What we want is the pressure at which LuNbSiGeO8 (I-4m2) has a minimum direct gap of 3.09 eV, give or take 0.01 eV. To find it, we run PBE calculations in the unnamed code. The runs available to us cover 0, 2, 4 and 8 GPa, and nothing in between.

Starting with 0 GPa, the result is 3.04 eV.

Look at where we started: an end of the range, and the value was already too low. Only one direction is left, so we go to 4 GPa, which gives 3.14 eV.

A linear estimate from the last two runs points to about 2.0 GPa. Taking the nearest available setting, 2 GPa, we get 3.09 eV.

That is within the tolerance, so we stop.